This entry looks for a volume per atom of 10.232 Å³, to within 0.600 Å³, among 12 crystals of space group Amm2, calculating one candidate at a time with MACE-MPA-0 in MACE. Known mean atomic mass for all candidates:

```
candidate      mean atomic mass (u)
ZnCoCu4Pb2Se8                 89.04
ZnCdSi4O10                    28.13
In2Au2SnSb                   144.01
BaTiO3                        46.64
Cu6BiSbTe8                   108.30
TaSbO5                        54.67
MgHfTiO5                      41.33
Si5Pb3                        95.25
K4BiPO5                       43.30
Na12CuAgHg2O8                 40.69
Al2Ga2As3P                    56.14
NbW2Mo3                      124.74
```

Guiding the choice: in earlier results for crystals of space group Amm2, those with a higher mean atomic mass mostly had a larger volume per atom.

A first calculation on TaSbO5 returns 14.237 Å³.

With the value too high, ZnCdSi4O10 comes next for its lower mean atomic mass of 28.13 u, and it gives 10.418 Å³.

Close enough to 10.232 Å³. This crystal is the one, found after two runs.